The aim is to find the pressure at which the band gap of AlB5N6 (Cm) reaches 3.530 eV, within 0.020 eV. This is determined with GFN1-xTB calculations in tblite. Runs are available at 0, 4, 8 and 16 GPa and at no intermediate or further settings.

Starting at 4 GPa, the calculated value is 3.605 eV. Too high a value was obtained. With only one run the direction is unknown, so a second one is done at 16 GPa. It gives 3.827 eV.

A linear estimate from the last two results gives about −0.1 GPa. The closest setting that can be used is 0 GPa, and it gives 3.518 eV. The result is within the tolerance, which ends the search. In total, three runs were needed.